Task: find the biaxial strain in the (0001) plane at which the mean nearest-neighbour distance of GaAs (wurtzite) reaches 2.439 Å, within 0.004 Å. Each run calculates the mean nearest-neighbour distance with PBE in VASP. Only the settings -3, -1.5, 0, +1.5 and +3 % are available for runs.

The search starts at 0 % with a result of 2.485 Å.

It is known that stretching a crystal usually moves its atoms apart. As the value so far is too high, -3 % is chosen next and yields 2.437 Å.

This is within the tolerance, so the search ends.

By interpolation, the setting for exactly 2.439 Å is about -2.87 %.